Which of these 12 crystals of space group P3m1 has a density of states near the Fermi level of 0.404 states/eV per atom, give or take 0.010 states/eV per atom? We go through them one by one, computing the density of states near the Fermi level with optB88-vdW in CP2K. The geometries used here come from an earlier relaxation with PBE. The table below gives the mean atomic mass, which we already have for each candidate.

| candidate | mean atomic mass (u) |
|---|---|
| Si3GeSnC3 | 38.95 |
| TaSi4C5 | 35.33 |
| TaPC2 | 58.99 |
| NbW2CN2 | 83.44 |
| HfMoCN | 75.11 |
| TaNbCN | 74.97 |
| Ge4SnC | 70.21 |
| TaBiC2 | 103.49 |
| Ta2NbCN2 | 82.47 |
| Ga2PN | 46.11 |
| NbMo2CN2 | 54.14 |
| InAg | 111.34 |

Earlier results for crystals of space group P3m1 show that a higher mean atomic mass mostly goes with a higher density of states near the Fermi level, and we use that to pick the next candidate.

We start with HfMoCN, and its density of states near the Fermi level comes out as 0.369 states/eV per atom. The value is too low. The next choice is therefore Ta2NbCN2, which has a higher mean atomic mass of 82.47 u, and its result is 0.401 states/eV per atom. That settles it: this crystal is the one we were looking for.